Calculations with PBE, run in VASP 6.6.1, are used to find the biaxial strain in the (001) plane that brings the band gap of Ca2In2O5 (Ima2) to 1.067 eV, allowing 0.007 eV either way. The choice is limited, as the calculations can be carried out only at -1, -0.5, 0, +0.5 and +1 %.

The opening run is made at −0.5 % and returns 1.037 eV.

Too low, then. Since one result says nothing about the direction of change, a further run follows at −1 %, producing 1.067 eV. That is within the tolerance, so the search stops here.